Using PBEsol in Quantum ESPRESSO, we search for the pressure at which the elastic constant C33 of ZnO (wurtzite) equals 223.1 GPa within 1.0 GPa. At present, runs can be done only at 0, 2, 4, 6 and 8 GPa.

Starting at 0 GPa gives 216.3 GPa.

Since the first run, at an extreme setting, came out too low, settings on only one side are left. Next: 4 GPa, giving 229.2 GPa.

The last two runs, joined by a straight line, point to about 2.1 GPa. The nearest setting available is 2 GPa, which gives 223.0 GPa.

That lies within tolerance of the target of 223.1 GPa. The search ends after three runs.